### Screening crystals of four elements by maximum zone-centre phonon frequency without LO shift

The aim was to find, among 16 crystals of four elements, one whose maximum zone-centre phonon frequency without LO shift is 396.5 cm⁻¹ to within 20.0 cm⁻¹, calculating candidates one after another with SevenNet-l3i5 in SevenNet.

The table below lists the mean nearest-neighbour distance of each candidate, as known from earlier calculations.

| candidate | mean nearest-neighbour distance (Å) |
|---|---|
| Ca2ZnCdSe4 (P4/mmm) | 2.8973 |
| Ti2VMo2N5 (R3m) | 2.0945 |
| Sr2CrGeO6 (P-3m1) | 2.0931 |
| HfRuSn2O6 (Fm-3m) | 2.1684 |
| MgZn2CdSe4 (Amm2) | 2.5244 |
| LiHf4CuS8 (F-43m) | 2.3939 |
| KAlRu2O6 (Imm2) | 1.9517 |
| ZrTiPb2O6 (Fm-3m) | 2.1724 |
| AlGa3In2P6 (P3m1) | 2.4095 |
| TaVWC3 (P3m1) | 2.1348 |
| CaSc2ZrO6 (I-42m) | 2.1323 |
| La2TiInO6 (R-3) | 2.1223 |
| MgAlInO4 (R3m) | 1.9605 |
| Mn2GaNiN (P4/mmm) | 2.0476 |
| Mg4SiSnO8 (P3m1) | 1.8778 |
| Mg2Mn2Te3Se (P3m1) | 2.8587 |

Earlier results for crystals of four elements show that those with a larger mean nearest-neighbour distance mostly have a lower maximum zone-centre phonon frequency without LO shift, which guides the choice among these candidates.

A first calculation for TaVWC3 yields a maximum zone-centre phonon frequency without LO shift of 670.4 cm⁻¹. The value is above the target, and the next candidate therefore has a larger mean nearest-neighbour distance. For MgZn2CdSe4, with 2.5244 Å, the result is 276.7 cm⁻¹. A linear estimate from the last two results points to a mean nearest-neighbour distance of about 2.4058 Å. Among those left, AlGa3In2P6 (2.4095 Å) is closest, with a result of 394.1 cm⁻¹. That is close enough to the target, 396.5 cm⁻¹, and the search ends with this crystal after three runs.